We determine the biaxial strain in the (001) plane at which the Fermi velocity of Ir (fcc) reaches 7.5 ×10⁵ m/s to within 0.1 ×10⁵ m/s, using PBEsol calculations in the unnamed plane-wave code. No settings other than -3, -1.5, 0, +1.5 and +3 % were included in the calculations.

At 0 %, the first run returns 8.1 ×10⁵ m/s. As the result lies above the target and the direction of change is not yet known, a second calculation is carried out at +1.5 %. It gives 7.8 ×10⁵ m/s. A linear estimate based on the last two runs places the target near +3.0 %. The closest setting available is +3 %, which yields 7.5 ×10⁵ m/s. The target is reproduced within the tolerance, and the search terminates at this point.